Matching a set minimum direct gap within a group of crystals of three elements

We search 12 crystals of three elements for a minimum direct gap of 2.066 eV, within 0.100 eV. Each candidate needs its own calculation. These use WC in SIESTA. Earlier calculations give the formation energy of every candidate. These values are listed below.

| candidate | formation energy (eV/atom) |
|---|---|
| LiZnP (half-Heusler) | -0.50 |
| Ba2SO (R-3m) | -2.53 |
| Ta3VSe10 (Amm2) | -0.26 |
| Pb3TeSe2 (Immm) | -0.54 |
| B5Sb2P3 (R3m) | 0.02 |
| LiBeP (P4/nmm) | -0.59 |
| Sr2BrN (R-3m) | -1.68 |
| SrHfO3 (I4/mcm) | -3.58 |
| BaMoO4 (I4_1/a) | -2.75 |
| Zn3CdS4 (Cm) | -0.76 |
| MgIn2S4 (spinel) | -0.91 |
| YIn2N3 (P-3m1) | -0.71 |

Among crystals of three elements, a higher formation energy mostly goes with a smaller minimum direct gap. This is known from earlier results. It guides the choice of candidates.

1. LiBeP is calculated first. Its minimum direct gap is 1.565 eV.
2. The result is below the target. The next candidate should have a lower formation energy. We take MgIn2S4, whose formation energy is -0.91 eV/atom. It gives 1.702 eV.
3. By a straight line through the last two results, we need a formation energy of about -1.76 eV/atom. Sr2BrN has -1.68 eV/atom, the nearest value left. Its result is 2.019 eV.

The value agrees with 2.066 eV within the tolerance. So this crystal is the one we wanted.